Runs with WC in GPAW 26.7.0 are used to determine the strain along [1-100] under uniaxial stress at which SrCaO2 (P-6m2) has a minimum direct gap of 3.20 eV, within 0.01 eV. These calculations start from structures that had already been relaxed with PBEsol. Runs can be carried out at -1, 0, +1 and +2 %, and nowhere in between.

Starting at 0 %, the result is 3.31 eV.

As the result is too high and the direction is not yet known, a further run is made at +2 %. This gives 3.21 eV. As this is within the tolerance around the target, the search ends.